The biaxial strain in the (0001) plane at which Ca2P (R-3m) reaches a target mean nearest-neighbour distance

The question was at which biaxial strain in the (0001) plane the mean nearest-neighbour distance of Ca2P (R-3m) comes to 2.7898 Å, within 0.0010 Å. We answered it with LDA calculations in CP2K. The calculations are limited to -1.5, -1, -0.5 and 0 %.

At -0.5 %, the first calculation gave 2.7862 Å. So far the result is too low. It is known that stretching a crystal usually moves its atoms apart. The search therefore moves to 0 %. There the value is 2.7930 Å. No available setting meets the tolerance. The results for -0.5 % and 0 %, two adjacent settings, lie on either side of 2.7898 Å. The better of these is 0 %, giving 2.7930 Å. Interpolating linearly between them, the target would be reached at about -0.24 %.